## Solving for biaxial strain in the (001) plane at a prescribed density of TiN (rock salt)

Question: at which biaxial strain in the (001) plane does the density of TiN (rock salt) reach 5.167 g/cm³, within 0.010 g/cm³? Answered by calculations with PBE in VASP. Runs can be made only at 0, +1.2, +2.4 and +3.6 %.

The first run is at 0 % and gives 5.356 g/cm³. Result so far: too high. Known relation: stretching a crystal usually lowers its density. Next setting accordingly: +2.4 %. Value: 5.164 g/cm³. This is close enough to the target, and the search ends here after two runs. Exact value 5.167 g/cm³: at about +2.36 %, by interpolation between runs.